Screening of crystals that contain oxygen by longitudinal speed of sound

This section looks for a longitudinal speed of sound of 7.89 km/s, to within 0.08 km/s, among 9 crystals that contain oxygen. The longitudinal speed of sound of each candidate is computed separately with rigid-ion Morse in LAMMPS 22 Jul 2025. The table below gives the known mean atomic mass of every candidate.

| candidate | mean atomic mass (u) |
|---|---|
| Li8SiGeO8 (Amm2) | 15.79 |
| BaSrTi2O6 (P4/mmm) | 41.67 |
| SiSn3O8 (P2) | 42.68 |
| SrO (zinc blende) | 51.81 |
| MgZnAl4O8 (Cm) | 23.26 |
| Zr3TiO8 (C222) | 37.46 |
| CaZnSn2O6 (R3) | 43.89 |
| Li4GeO4 (P-1) | 18.27 |
| LiTiCrO4 (Imma) | 24.40 |

The choice is guided by earlier results for crystals that contain oxygen, in which a higher mean atomic mass mostly coincides with a lower longitudinal speed of sound.

The search begins with CaZnSn2O6. Its longitudinal speed of sound is 5.98 km/s.

Being below the target, this calls for a lower mean atomic mass. MgZnAl4O8, at 23.26 u, gives 8.12 km/s.

A linear estimate from the last two results places the target near a mean atomic mass of 25.48 u. The closest remaining candidate is LiTiCrO4, at 24.40 u, with 8.05 km/s.

The result exceeds the target. The next candidate therefore has a higher mean atomic mass: Zr3TiO8 (37.46 u), which gives 7.92 km/s.

This crystal meets the target of 7.89 km/s within the tolerance, and the search stops.